In this example, the biaxial strain in the (10-10) plane is sought at which the volume per atom of HfSi4GeN8 (R3m) reaches 9.30 Å³, within 0.02 Å³. The question is answered by calculations with PET-OMAD-S in UPET. It should be kept in mind that runs are possible at -3, -2, -1 and 0 % and at no other settings.

The first run is made at 0 %, and a value of 9.43 Å³ is obtained. The result obtained so far is too high. This can be corrected by using the fact that stretching a crystal usually gives it more volume. On that basis -1 % is chosen, giving 9.29 Å³. The difference from the target, 9.30 Å³, is now within the tolerance, so the search can be ended.